One of 14 films with (10-10) faces is wanted with an ionisation energy of 4.19 eV, within 0.20 eV. Candidates are calculated one at a time with PBE, using CP2K 2026.2. Each candidate's band gap has been calculated before, and those values are collected below.

<table>
<tr><th>candidate</th><th>crystal structure</th><th>film</th><th>band gap (eV)</th></tr>
<tr><td>NaSrP(10-10)</td><td>P-62m</td><td>20.0 Å</td><td>0.6</td></tr>
<tr><td>AlN(10-10)</td><td>wurtzite</td><td>13.6 Å</td><td>2.7</td></tr>
<tr><td>Zn4CdO5(10-10)</td><td>–</td><td>14 Å, Cd at the surface</td><td>0.4</td></tr>
<tr><td>GaIn5P6(10-10)</td><td>P31m</td><td>6.2 Å</td><td>1.3</td></tr>
<tr><td>MgS(10-10)</td><td>P6_3mc</td><td>3.5 Å</td><td>1.1</td></tr>
<tr><td>KAlMo2O8(10-10)</td><td>P-3m1</td><td>9.7 Å</td><td>0.6</td></tr>
<tr><td>Mg2Zn3SnSe3S3(10-10)</td><td>P31m</td><td>12.1 Å</td><td>1.5</td></tr>
<tr><td>Al3GaIn2N6(10-10)</td><td>P31m</td><td>14.8 Å</td><td>1.3</td></tr>
<tr><td>SiGe(10-10)</td><td>wurtzite</td><td>13.5 Å, H-capped</td><td>0.8</td></tr>
<tr><td>HfSiO4(10-10)</td><td>P6_3mc</td><td>5.1 Å</td><td>4.7</td></tr>
<tr><td>MgZn4O5(10-10)</td><td>–</td><td>14 Å, Mg at the surface</td><td>1.1</td></tr>
<tr><td>SiO2(10-10)</td><td>P3_121</td><td>7.2 Å</td><td>1.9</td></tr>
<tr><td>K2Si2Pb2O7(10-10)</td><td>P-3</td><td>5.0 Å</td><td>3.4</td></tr>
<tr><td>Sc2InN3(10-10)</td><td>–</td><td>11 Å, N at the surface</td><td>0.3</td></tr>
</table>

In earlier calculations on films with (10-10) faces, a larger band gap has mostly been accompanied by a higher ionisation energy, which gives the search a sensible direction.

First in line is Sc2InN3(10-10), with a calculated ionisation energy of 3.74 eV. Since the value is below the target, the search moves to a crystal with a larger band gap, namely SiGe(10-10) (0.8 eV), which gives 4.07 eV. That is within the tolerance, so this crystal is the one the search was looking for, found after two runs.